Search for the biaxial strain in the (0001) plane that gives Si8Ge3Sn (P3m1) the wanted mean nearest-neighbour distance

At which biaxial strain in the (0001) plane does the mean nearest-neighbour distance of Si8Ge3Sn (P3m1) reach 2.425 Å, within 0.002 Å? This was determined with MACE-MPA-0 calculations in MACE. Runs are restricted to -2.4, -1.2, 0, +1.2 and +2.4 %.

At +2.4 %, the initial value is 2.433 Å. Given that stretching a crystal usually moves its atoms apart, and that the value so far is too high, the next setting is 0 %. It gives 2.411 Å. Joining the last two runs by a straight line gives an estimate of about +1.5 %, and the closest setting that can be used, +1.2 %, gives 2.425 Å. This lies within the tolerance, so the search ends here.